Search among crystals that contain gallium for a wanted maximum zone-centre phonon frequency without LO shift

Question: which of 9 crystals that contain gallium has a maximum zone-centre phonon frequency without LO shift of 235 cm⁻¹, within 20 cm⁻¹? The maximum zone-centre phonon frequency without LO shift is calculated for one candidate at a time with r2SCAN in VASP 6.6.1.

Candidates and their mean nearest-neighbour distance from prior calculations:

```
candidate    structure  mean nearest-neighbour distance (Å)
MnGa            P4/mmm                                2.675
Al2GaAs2P        I-4m2                                2.418
GaH2F           P4/mmm                                1.758
Al2Ga2Sb3As        R3m                                2.583
BaGa2           P6/mmm                                2.904
YGaN2             P3m1                                2.026
Al3Ga2InSb6         Pm                                2.675
Ga5SbAs2P2        Imm2                                2.440
Ga4Sb2AsP          I-4                                2.460
```

For crystals that contain gallium, mean nearest-neighbour distance and maximum zone-centre phonon frequency without LO shift have mostly moved in opposite directions in earlier results: a larger mean nearest-neighbour distance, a lower maximum zone-centre phonon frequency without LO shift. Candidates are picked accordingly. Starting with Ga5SbAs2P2, the maximum zone-centre phonon frequency without LO shift comes out as 353 cm⁻¹. A larger mean nearest-neighbour distance should lower the result. Candidate Ga4Sb2AsP (2.460 Å) gives 342 cm⁻¹. Since the value is above the target, MnGa follows, with its larger mean nearest-neighbour distance of 2.675 Å. It gives 247 cm⁻¹. This crystal meets the target within tolerance, found after three runs. End of search.